## Adjusting the band gap of MgZnO2 (R-3m) by biaxial strain in the (0001) plane

At which biaxial strain in the (0001) plane does MgZnO2 (R-3m) attain a band gap of 2.19 eV, within a tolerance of 0.01 eV? Calculations with PBE in Quantum ESPRESSO 7.5 are used to answer this. Runs can be carried out at -2, -1, 0, +1 and +2 % only.

At 0 %, the starting point, the calculation returns 2.11 eV.

As the value is too low and its dependence on the setting is not yet known, the next run is made at -1 %, with the result 2.15 eV.

Fitting a straight line to the two most recent runs gives an estimate of about -2.0 %. The nearest setting that can be used is -2 %, where the result is 2.19 eV.

The result matches the target within the tolerance, and the workflow stops after three runs.